Picking one of the crystals of three elements by its band gap

Among 9 crystals of three elements, one with a band gap of 1.89 eV is wanted. Results within 0.20 eV count as a match. The band gap comes from PBE0 calculations in VASP, done for one candidate after another. The crystal structures had been relaxed with PBE before these calculations.

Each candidate has a known mean atomic mass. These values are given below.

```
candidate     structure  mean atomic mass (u)
LaY3O6               Pm                    50
YbNbO4             Cmmm                    55
MgMnTe2           P-4m2                    84
Ti3Bi4O12          C2/m                    62
HfPtSn     half-Heusler                   164
Sc2InN3          I4/mmm                    41
ZrTi2O6            C222                    31
MgSnO3              R-3                    38
RbBF4            P4/mbm                    29
```

We use a trend to guide the search. For crystals of three elements, earlier results link a higher mean atomic mass to a smaller band gap in most cases.

The first candidate is MgSnO3. Its band gap comes out as 4.93 eV. The last result is above the target. So I looked for a higher mean atomic mass. MgMnTe2 has a mean atomic mass of 84 u and gives 3.92 eV. Since the value is too high, the search moves to a higher mean atomic mass. The next candidate is HfPtSn, with 164 u. It gives 1.90 eV. The target of 1.89 eV is met within the tolerance. The search over crystals took three runs.